We now seek, among 8 crystals of two elements, a crystal with a Fermi velocity of 6.171 ×10⁵ m/s, allowing 0.200 ×10⁵ m/s. The Fermi velocity is obtained with sX-LDA in VASP 6.6.1 for one candidate after another. All crystal structures were first relaxed with a different method, namely r2SCAN, and then used in these calculations.

Before any calculation, we have the mean atomic mass of each candidate, as listed below.

| candidate | structure | mean atomic mass (u) |
|---|---|---|
| Al2Pt | antifluorite | 83 |
| HfIr | P4/mmm | 185 |
| PtW | Pmma | 189 |
| RhW | P4/mmm | 143 |
| IrW | P4/mmm | 188 |
| HgSe | rock salt | 140 |
| AlAs | NiAs type | 51 |
| InAg3 | Cu3Au type | 110 |

Among crystals of two elements, a higher mean atomic mass has mostly gone together with a lower Fermi velocity in earlier results, and the search makes use of this. For AlAs, the first candidate, the calculation gives a Fermi velocity of 7.606 ×10⁵ m/s. Since the value is too high, the next candidate is InAg3, with a higher mean atomic mass of 110 u. Its result is 14.145 ×10⁵ m/s. With InAg3 the value moved the wrong way. The mean atomic mass guides the search, but it does not decide everything, and we carry on. To bring the value down, we move to a higher mean atomic mass and take PtW, at 189 u. The calculation gives 5.494 ×10⁵ m/s. By a linear estimate the target should lie at a mean atomic mass of about 183 u. No remaining candidate is closer than HfIr, at 185 u, and its result is 6.071 ×10⁵ m/s. Since the result is within the tolerance, the search has found its crystal.